Among 11 crystals that contain hafnium, a crystal with a formation energy of -2.64 eV/atom, within 0.09 eV/atom, was sought by calculating the formation energy of one candidate after another with SevenNet-0 in SevenNet 0.13.0. Earlier calculations give the mean nearest-neighbour distance for each candidate, as shown below.

| candidate | structure | mean nearest-neighbour distance (Å) |
|---|---|---|
| Sr3HfTi2O9 | Cmmm | 2.1287 |
| HfGeO4 | P-4m2 | 1.9625 |
| HfSi2SnO8 | Immm | 1.8530 |
| Zr2HfC3 | Immm | 2.3435 |
| Sr3HfSn2O9 | P4/mmm | 2.2271 |
| BaHfAl6Ni4 | P6/mmm | 2.5818 |
| BaSrHfTiO6 | Pmm2 | 2.1321 |
| Sr3Hf2SnO9 | P4/mmm | 2.2325 |
| Hf2CN | P-3m1 | 2.2881 |
| Zr4HfN5 | Immm | 2.2868 |
| HfSnO4 | C2/m | 2.0679 |

For crystals that contain hafnium, earlier calculations indicate that the formation energy is mostly higher where the mean nearest-neighbour distance is larger. The search made use of this. A calculation for Hf2CN, the first candidate, yields -1.35 eV/atom. The value being too high, the search turns to HfSnO4, which has a smaller mean nearest-neighbour distance (2.0679 Å). Its calculated value is -2.61 eV/atom. This crystal is therefore the one that was sought, and the search ended there.